At which thickness of a film with (100) faces does the mean nearest-neighbour distance of CuS2 (Pnnm) come to 2.1438 Å, within 0.0010 Å? We answer this with PBE calculations in GPAW 26.7.0. The workflow supports runs at 4.7, 7.1, 9.4 and 11.8 Å and at no other settings.

Our first run is at 4.7 Å and gives 2.1303 Å.

A first run at the outermost setting gave a value that was too low. The only way to go from there is toward the other end, so we tried 7.1 Å next and got 2.1433 Å.

That falls within the tolerance, which finishes the search after two runs.